This search targets a maximum zone-centre phonon frequency without LO shift of 495 cm⁻¹ (within 3 cm⁻¹) for HfN (rock salt) by varying the biaxial strain in the (001) plane. All runs use PET-OMat-S in UPET. I could only run calculations at -2.4, -1.6, -0.8 and 0 %, so the answer is restricted to these settings.

The initial run at 0 % gives a value of 474 cm⁻¹. I began at an extreme of the setting range and obtained a value below the target. That left settings on one side only, and I continued with −1.6 %, which yielded 518 cm⁻¹. From a linear estimate based on the last two runs, I expect the target near −0.76 %. I run the closest available setting, −0.8 %, and obtain 495 cm⁻¹. The result agrees with 495 cm⁻¹ within the tolerance, which concluded the search. In total I made three runs.